**Searching over share of S replaced by Te for a target mean nearest-neighbour distance in NbWS4 (single layer)**

Here we search for one setting. What share of S replaced by Te brings the mean nearest-neighbour distance of NbWS4 (single layer) to 2.521 Å? We accept any result within 0.020 Å. The runs use SIESTA 5.4.2 with PBEsol. Our choice is limited to 0, 25, 50, 75 and 100 %. Any other setting is outside what we can compute.

The first run is at 0 %. It gives 2.419 Å. The first run sat at the edge of the available settings. Its result was too low, so every remaining candidate lies on one side. We try 25 % and get 2.479 Å. A linear estimate gives about 42 %. We pick 50 %, the closest available setting. The run gives 2.529 Å. This is within the tolerance, and the search ends. In total we made three runs.

Here is the full list of runs. The order is the order of calculation.

| share replaced (%) | mean nearest-neighbour distance (Å) |
|---|---|
| 0 | 2.419 |
| 25 | 2.479 |
| 50 | 2.529 |